### Finding the biaxial strain in the (0001) plane that gives In2Te3 (R-3m) a chosen volume per atom

Let us ask at what biaxial strain in the (0001) plane the volume per atom of In2Te3 (R-3m) equals 30.018 Å³, allowing a tolerance of 0.050 Å³. The answer comes from calculations with PBE+D3(BJ), made in GPAW 26.7.0. We are restricted to the settings -1.2, 0, +1.2 and +2.4 %, since these are the only ones for which calculations can be run.

The search starts at 0 %, where the calculation gives 29.696 Å³. The value so far is too low. Since stretching a crystal usually gives it more volume, the next setting lies on the side that corrects this, and it is +2.4 %. It gives 30.329 Å³. A linear estimate from the last two runs places the target near +1.2 %. We take the nearest available setting, +1.2 %, and obtain 30.027 Å³. This lies within the tolerance of the target, so the search ends after three runs.